We calculate the Young's modulus of TiB2 (P6/mmm) with PBEsol in VASP at several values of the share of Ti replaced by Nb, and stop when it reaches 539.7 GPa within 3.0 GPa. At present the workflow accepts just the settings 0, 33.3, 66.7 and 100 %.

We start at 33.3 % and get 584.6 GPa.

Too high so far. To learn which way to go, we add a run at 100 %, which gives 541.6 GPa.

This lies within the tolerance, and the search closes after two runs.